Task: find the pressure that brings the density of NbWMoSi6 (Imm2) to 7.356 g/cm³ (tolerance 0.010 g/cm³). Method: r2SCAN, program: GPAW 26.7.0. Admissible settings: 0, 2, 4 and 8 GPa. No intermediate values can be computed.

The first run, at 0 GPa, gives 7.218 g/cm³. The value so far is too low. Since pressure raises the density, the next run uses 2 GPa. It gives 7.287 g/cm³.

The linear estimate from the last two runs is about 4.0 GPa. The next run is at the nearest setting, 4 GPa, and gives 7.354 g/cm³. The deviation from the target 7.356 g/cm³ is within the tolerance. The search ends here.